Search over number of layers for a target ionisation energy in MoS2 (P6_3/mmc)

The task for MoS2 (P6_3/mmc) is to find the number of layers that brings its ionisation energy to 5.32 eV, within 0.02 eV, using LDA calculations in CP2K. Available settings for the runs: 1, 2, 3 and 5 layers, and no others.

At 5 layers, the first calculation returns 5.26 eV. Since the opening run already used the extreme setting and fell short, the search can only move one way from here. Running 3 layers next: 5.32 eV. The result at 3 layers, 5.32 eV, lies within the tolerance, so the search stops here after two runs.